At which share of O replaced by S does the formation energy of Si2SnO6 (C2) reach -2.37 eV/atom, within 0.08 eV/atom? Calculations with PBE+D3 in SIESTA answer this. The available settings are 0, 33.3, 50, 83.3 and 100 %, and no others.

The calculation at 50 % comes first. It gives -1.45 eV/atom. The result is too high. To find which way to go, the next run is at 100 %. It gives -0.65 eV/atom. Wrong direction. The next run is at 33.3 %, on the other side. It gives -1.82 eV/atom. A linear estimate from the last two runs gives about 2 %. The closest setting we can use is 0 %. The result is -2.34 eV/atom. The value lies within the tolerance, so we stop.